Which of 12 crystals of three elements attains a density of 8.89 g/cm³, within a tolerance of 0.10 g/cm³? Candidates are calculated in turn, at the PBE level in Quantum ESPRESSO. The mean atomic mass is already known for every candidate and is listed in the following table.

```
candidate,structure,mean atomic mass (u)
Pt3Te2Se4,C2/m,128.48
CuBiO2,P3m1,76.13
BaSrF4,Fd-3m,50.16
Ta2NbCo9,P4/mmm,82.10
MnFeCo6,P4/mmm,58.05
HfNb4N5,I4/mmm,62.01
Mg2CdAg3,P-3m1,80.77
CoNiCu2,Cmmm,61.18
ScInN2,P4/nmm,46.95
Ag3PO4,P-43n,52.32
BaZrO3,cubic perovskite,55.31
Fe8CN,Fm-3m,47.28
```

In earlier results for crystals of three elements, the mean atomic masses and densities have mostly risen together, a higher mean atomic mass usually meaning a higher density. The selection follows this pattern.

Starting with Fe8CN, one obtains a density of 7.19 g/cm³. The value lies below the target, and HfNb4N5, whose mean atomic mass of 62.01 u is higher, is tried next. The result is 9.33 g/cm³. Of the candidates not yet calculated, MnFeCo6, with a mean atomic mass of 58.05 u, lies nearest to the linear estimate of 58.98 u. It gives 8.58 g/cm³. This is too low, so a crystal with a higher mean atomic mass is taken next: CoNiCu2, whose mean atomic mass is 61.18 u. It gives 8.92 g/cm³. The result agrees with the target of 8.89 g/cm³ to within the tolerance, so this crystal is the one required.